## BN (P-6m2): biaxial strain in the (0001) plane needed for a given mean nearest-neighbour distance

For BN (P-6m2), the question is which biaxial strain in the (0001) plane gives a mean nearest-neighbour distance of 1.475 Å within 0.002 Å. Each run is a GFN1-xTB calculation in tblite. Calculations are available only at -1, 0, +1 and +2 %.

The search begins at 0 % with a result of 1.446 Å. The last result is too low. As stretching a crystal usually moves its atoms apart, the next candidate is +1 %, whose run gives 1.461 Å. The last two results, joined by a straight line, point to about +1.9 %. At +2 %, the nearest setting, the result is 1.475 Å. This is within the tolerance of the target, and the search ends after three runs.